Setting the lattice parameter a of Cu (fcc): a search over pressure

Target: a lattice parameter a of 3.5626 Å for Cu (fcc), within 0.0020 Å. Variable: pressure. Method: SCAN in GPAW. The available settings are limited to 0, 1.5, 3 and 6 GPa.

Run 1 at 3 GPa yields 3.5523 Å. Current result: too low. Because pressure usually shortens the lattice parameters, the search moves to 0 GPa. Result: 3.5730 Å.

By a linear estimate the target lies at about 1.5 GPa. The next run is at the nearest available setting, 1.5 GPa: 3.5624 Å. This meets the target of 3.5626 Å within tolerance, so no further runs are needed.